### Search for the strain along [11-20] under uniaxial stress that gives GaBPN (P-6m2) a target minimum direct gap

The search concerns GaBPN (P-6m2): which strain along [11-20] under uniaxial stress gives a minimum direct gap of 0.84 eV, within 0.01 eV? It is carried out with HSE06@PBE in GPAW. The crystal structures had been relaxed with a different method, PBE+D3(BJ), before these calculations. Runs can be performed at the following settings only: 0, +0.8, +1.6 and +2.4 %.

A first run at +2.4 % gives 1.00 eV. An extreme setting was used first and produced a result above the target. Only one side of the range is left to search. +1.6 % gave 0.92 eV.

A linear estimate from the last two runs puts the target near +0.80 %. The closest setting available is +0.8 %, which gives 0.86 eV. The last change moved toward the target without reaching it. At 0 %, further along, 0.84 eV is obtained. This result lies within the tolerance, so no further runs are needed. Total: four runs.

The runs are collected in the following table, in the order in which they were carried out.

| strain (%) | minimum direct gap (eV) |
|---|---|
| 2.4 | 1.00 |
| 1.6 | 0.92 |
| 0.8 | 0.86 |
| 0 | 0.84 |